It was to be determined which of 8 crystals of space group P3 has a band gap of 5.35 eV within 0.10 eV. Candidates were calculated one after the other using VASP at the HSE06 level. Structural relaxation had been performed with PBEsol before the calculations reported here.

The mean atomic mass, already known for each candidate, is listed in the following table.

| candidate | mean atomic mass (u) |
|---|---|
| TiSi2SnO8 | 29.2 |
| Cr3Ag2TeSe4S2 | 73.3 |
| BaLi2MgAsPO8 | 29.2 |
| Y6AlGaCd2S14 | 54.3 |
| Si3SnO8 | 27.6 |
| TiSi3O8 | 21.7 |
| Li2MgPbAsPO8 | 34.2 |
| Sc2AlGa3PN5 | 35.6 |

The selection is guided by earlier results for crystals of space group P3, in which a higher mean atomic mass mostly went with a smaller band gap.

The first candidate was Sc2AlGa3PN5, for which a band gap of 3.45 eV was obtained. Since the last result was too low, a candidate with a lower mean atomic mass was taken. For TiSi3O8 (21.7 u), 6.06 eV was obtained. A linear estimate from the last two results placed the target at a mean atomic mass of about 25.5 u. The nearest candidate left was Si3SnO8 (27.6 u), which gave 5.33 eV. This crystal meets the tolerance and is recorded as the result of the search, which required three runs.